## In search of the right biaxial strain in the (001) plane: the volume per atom of TiGa3 (I4/mmm)

At which biaxial strain in the (001) plane does the volume per atom of TiGa3 (I4/mmm) reach 15.673 Å³, within 0.020 Å³? Calculations with r2SCAN in the unnamed code are used to answer this question. Calculations are available only at the following settings: -0.5, 0, +0.5 and +1 %.

A first calculation at 0 % yields 15.443 Å³. It is well established that stretching a crystal usually gives it more volume. As the current result was too low, the setting +0.5 % was the sensible next choice, and it returned 15.560 Å³. A straight line through the last two runs reaches the target at about +0.98 %. The nearest available setting is +1 %, which gives 15.675 Å³. With this result inside the tolerance, the search is complete after three runs.